Calculations with CHGNet 0.3.0 in the chgnet package are used to find the biaxial strain in the (001) plane for which MgZn2Be2O5 (Cm) attains an in-plane stress of 1.8 GPa, to within 0.4 GPa. The settings considered here are restricted to -3, -1.5, +1.5 and +3 %.

The first run, at -3 %, yields -4.7 GPa. It is known that more stretching needs more tensile stress. With the current value too low, the calculation was therefore repeated at +1.5 %, which yielded 2.0 GPa. The target is thus reached within the tolerance, and the search was completed after two runs.